## Searching among crystals of three elements for a crystal with a chosen minimum direct gap

This search looks among 10 crystals of three elements for a minimum direct gap of 0.88 eV within 0.10 eV. Each candidate is calculated in turn with PBE in VASP 6.6.1.

Listed here is formation energy for the candidates, as found in earlier calculations.

```json
[
  {"candidate": "Si3Ge2O10", "structure": "C2", "formation energy (eV/atom)": -2.300},
  {"candidate": "Zn2TeSe", "structure": "R3m", "formation energy (eV/atom)": -0.560},
  {"candidate": "Cu4SnP10", "structure": "R3m", "formation energy (eV/atom)": -0.148},
  {"candidate": "Na2NiF6", "structure": "Fm-3m", "formation energy (eV/atom)": -2.095},
  {"candidate": "Mg2ZnO3", "structure": "P-3m1", "formation energy (eV/atom)": -2.252},
  {"candidate": "CaZn5O6", "structure": "Cm", "formation energy (eV/atom)": -1.646},
  {"candidate": "Al3In2As5", "structure": "R3m", "formation energy (eV/atom)": -0.363},
  {"candidate": "YInN2", "structure": "P4/nmm", "formation energy (eV/atom)": -0.722},
  {"candidate": "Si2SnO6", "structure": "C222", "formation energy (eV/atom)": -2.289},
  {"candidate": "Si2GeN4", "structure": "R3m", "formation energy (eV/atom)": -0.599}
]
```

Guiding the choice is a rule from earlier results for crystals of three elements: as formation energy rises, minimum direct gap mostly falls. The first candidate is Si2SnO6, with a minimum direct gap of 3.17 eV. Too high. Next is YInN2, whose formation energy of -0.722 eV/atom is higher, with a result of 0.81 eV. The search is complete after two runs, since this crystal meets the target.